The aim is a crystal with an ionisation energy of 6.06 eV, within 0.09 eV, chosen from 12 films that contain nitrogen. Candidates are calculated one by one with LDA in CP2K 2026.2. The geometries used here come from an earlier relaxation with r2SCAN, which is a different method.

From earlier calculations I already know the band gap of each candidate:

```
candidate       crystal structure    film  band gap (eV)
Al2GaInN4(010)                 Cm   6.5 Å            1.6
AlGa3P2N2(010)                 Cm   3.5 Å            2.4
YSc2InN4(100)              I4/mmm   4.6 Å            1.2
GaB2N3(100)                  Imm2   8.2 Å            2.1
Ti2N2O(010)                    Cc  10.2 Å            1.6
YSc4N5(100)                  I4/m   3.6 Å            0.9
Sc4AlInN6(010)               C2/m   9.4 Å            1.0
ZnGeN2(11-20)                 R3m   4.8 Å            0.5
AlB2N3(010)                    Cc  12.1 Å            2.4
KCSN(010)                    Pbcm  16.4 Å            4.1
CdSiSbN(11-20)               P3m1   7.8 Å            1.0
GaInAsN(11-20)                R3m   3.6 Å            1.3
```

Among films that contain nitrogen, a larger band gap has mostly gone with a higher ionisation energy in earlier results, so I let that steer the search.

The first candidate is GaInAsN(11-20). It gives 5.35 eV. That is too low, so I turn to a crystal with a larger band gap: GaB2N3(100), at 2.1 eV. It gives 6.14 eV. This is close enough to the target of 6.06 eV, so I stop here with this crystal after two runs.